Target volume per atom for SnS (Cmcm): search over strain along [001] under uniaxial stress

The aim is to find the strain along [001] under uniaxial stress at which the volume per atom of SnS (Cmcm) reaches 24.347 Å³, within 0.020 Å³. This is determined by calculations with rev-vdW-DF2 in VASP. Calculations are available only at the following settings: -2.4, -1.2, 0, +1.2 and +2.4 %.

A first calculation at -1.2 % gives 23.996 Å³.

It is known that stretching a crystal usually gives it more volume. As the value was too low, the search moved to 0 %, and the result was 24.114 Å³.

A linear estimate based on the last two runs points to about +2.4 %, and the nearest available setting, +2.4 %, yields 24.348 Å³.

This is within the tolerance, and the search was stopped after three runs.